**On the thickness of a hydrogen-capped film with (001) faces required for a given ionisation energy of SiGe2 (C2/c)**

Calculations with HSE06@PBE, performed in GPAW, are used to determine the thickness of a hydrogen-capped film with (001) faces at which SiGe2 (C2/c) attains an ionisation energy of 5.016 eV, to within 0.010 eV. The crystal structures had been relaxed beforehand with r2SCAN. The set of settings at which calculations were possible is limited to 6.5, 9.7, 12.9 and 16.2 Å.

Calculated at 16.2 Å, the value is 4.754 eV. A value that is too low at an extreme setting leaves only one direction open. Accordingly, 12.9 Å was examined next, and it gave 4.798 eV. Although the previous step brought the value closer to the target, it did not go far enough. The next run is made further on, at 9.7 Å, and yields 4.873 eV. The value approached the target without reaching it, so the setting is taken further, to 6.5 Å, where the result is 5.020 eV. Since this agrees with the target of 5.016 eV to within the tolerance, the search concludes after four runs.